The electron affinity of 11 films that contain arsenic is calculated one by one with LDA in Quantum ESPRESSO until one comes to 4.202 eV within 0.050 eV.

The following values of band gap come from earlier calculations on the candidates.

\begin{tabular}{lrrr}
\hline
candidate & crystal structure & film & band gap (eV) \\
\hline
Ga2In2As3P(11-20) & R3m & 8.2 Å & 1.06 \\
GaB2AsN2(010) & Cm & 7.5 Å & 1.04 \\
GaInAsN(11-20) & R3m & 7.4 Å & 0.52 \\
AlGa4As3P2(11-20) & R3m & 5.9 Å & 0.19 \\
Al2Ga2In2SbAs5(11-20) & – & 8 Å, Sb at the surface & 0.91 \\
Sn2AsI(11-20) & R-3m & 4.2 Å & 0.73 \\
Al3In2As3P2(11-20) & R3m & 6.1 Å & 0.35 \\
GaInAsP(11-20) & R3m & 6.1 Å & 0.28 \\
Ga4SbAsP2(11-20) & – & 8 Å, As at the surface & 0.88 \\
Al2Ga2InAs5(11-20) & R3m & 4.0 Å & 1.61 \\
GaInSbAs(11-20) & P3m1 & 4.3 Å & 1.33 \\
\hline
\end{tabular}

Among films that contain arsenic, a larger band gap has mostly gone with a smaller electron affinity in earlier results. The choice of the next candidate relies on this, within films that contain arsenic only.

1. A first calculation for GaB2AsN2(010) yields 4.287 eV.
2. The next candidate, Ga2In2As3P(11-20), has a larger band gap of 1.06 eV and gives 4.160 eV.

This matches the target of 4.202 eV within the tolerance, so the crystal is the one looked for.